# Tuning the minimum direct gap of AlGaCu2O4 (P-3m1) through the biaxial strain in the (0001) plane

For AlGaCu2O4 (P-3m1), the goal is a minimum direct gap of 2.606 eV, with a tolerance of 0.005 eV. The setting to vary is the biaxial strain in the (0001) plane, and each run is an r2SCAN calculation in VASP. The available runs cover -0.8, 0, +0.8 and +1.6 % and nothing in between.

We start at +1.6 % and obtain 2.532 eV. The search began at one boundary of the settings, where the value proved too low. Moving to the only side left, it tries 0 % and finds 2.608 eV. With the target reached within the tolerance, no further runs are needed. In total the search took two runs.